This search concerns CaTiO3 (cubic perovskite) and its band gap. The target is 1.867 eV, with a tolerance of 0.005 eV. The setting to vary is the pressure, and the runs use LDA in CP2K 2026.2. We can run calculations at the following settings only: 0, 4, 8, 12 and 16 GPa.

The search starts at 0 GPa. The result is 1.790 eV. The first run was made at a setting at one end of the range, and its value was too low, so only settings on one side remain. The next run therefore uses 4 GPa, which gives 1.817 eV.

A linear estimate from the last two runs puts the target near 11.4 GPa. The closest setting that can be used is 12 GPa. The run there gives 1.864 eV. This is within the tolerance of the target. The search stops here.

The following table collects every run described so far. The rows follow the order of the calculations.

```
pressure (GPa),band gap (eV)
0,1.790
4,1.817
12,1.864
```